Which of 17 crystals that contain arsenic has a Young's modulus of 86.39 GPa, within 3.00 GPa? We calculate the Young's modulus with MACE-MPA-0 in MACE, one candidate at a time.

From earlier calculations, the candidates have the following values of volume per atom.

| candidate | volume per atom (Å³) |
|---|---|
| CuGeAsSe (R3m) | 22.4 |
| GaIn2As2P (P3m1) | 26.7 |
| Ga3BiAsP (Imm2) | 25.4 |
| Al2GaAsN2 (P2_1) | 14.1 |
| Al3SbAsP (Imm2) | 24.2 |
| Ga2In2Sb3As (Pm) | 31.5 |
| Al2AsP (F-43m) | 21.9 |
| GeAs3 (Im-3m) | 20.2 |
| Ga3In3As4P2 (Pm) | 25.6 |
| Al2In2Sb3As (Amm2) | 31.1 |
| BAsO4 (I-4) | 12.3 |
| Li4Zn4As3P (P-43m) | 17.3 |
| Al6As3PN2 (P31m) | 17.6 |
| Ba2CaAs2 (Cmc2_1) | 36.7 |
| Al2Ga2Sb3As (R3m) | 28.4 |
| CaHfAs2 (R-3m) | 22.9 |
| KSr2AsCl2 (P-6m2) | 32.2 |

Earlier results for crystals that contain arsenic show that those with a larger volume per atom mostly have a lower Young's modulus. We use this to guide the choice of the next candidate. The first candidate is Al2GaAsN2, with a Young's modulus of 142.60 GPa. That is too high. Moving to a larger volume per atom, we take GaIn2As2P, whose volume per atom is 26.7 Å³. Its result is 65.39 GPa. Drawing a straight line through the previous two points, the target should be near a volume per atom of 23.3 Å³. The nearest remaining candidate is CaHfAs2, at 22.9 Å³, which gives 121.17 GPa. The linear estimate from the last two results is a volume per atom of about 25.3 Å³. The closest remaining candidate is Ga3BiAsP, with 25.4 Å³, and it yields 66.96 GPa. From a linear estimate, a volume per atom of about 24.5 Å³ should hit the target. Of the remaining crystals, Al3SbAsP is closest at 24.2 Å³, and its result is 87.29 GPa. That is close enough to 86.39 GPa, and the search among the crystals is complete.